### Adjusting biaxial strain in the (001) plane to reach a chosen mean nearest-neighbour distance in RuWO4 (Cmmm)

This search looks for the biaxial strain in the (001) plane at which RuWO4 (Cmmm) reaches a mean nearest-neighbour distance of 1.9637 Å, within 0.0020 Å. I ran the calculations with PBE in SIESTA 5.4.2. I can only run calculations at the following settings: -2.4, -1.2, 0, +1.2 and +2.4 %.

The first run, at 0 %, gave 1.9770 Å.

The last value was too high. Because stretching a crystal usually moves its atoms apart, I chose -1.2 % for the next run, and it gave 1.9691 Å.

The linear estimate from the two latest runs is -2.0 %. Taking the nearest setting, -2.4 %, I obtained 1.9651 Å.

The result lies within the tolerance of the target, so no further runs are needed.